This section describes a search for the strain along [010] under uniaxial stress that brings the volume per atom of Bi2S3 (Pnma) to 25.00 Å³, with a tolerance of 0.02 Å³. All runs use PET-MAD-S 1.6+D3(BJ) in UPET. The available settings are limited to -2, -1, 0, +1 and +2 %, and no runs are possible at other values.

A first calculation at -2 % yields 24.77 Å³. The value obtained so far is too low. Since stretching a crystal usually gives it more volume, the next run is made with -1 %, which gives 24.87 Å³. From a linear estimate based on the last two results, the target is expected near +0.3 %. The closest setting that can be used is 0 %, where 24.97 Å³ is obtained. The value moved toward the target without reaching it. The setting is therefore advanced further, to +1 %, where 25.05 Å³ is obtained. Neither 0 % nor +1 % gives a result within the tolerance, although the target of 25.00 Å³ lies between their results and no setting exists between them. The nearest result is 24.97 Å³, obtained for 0 %. By straight-line interpolation, the target would be reached at about +0.4 %.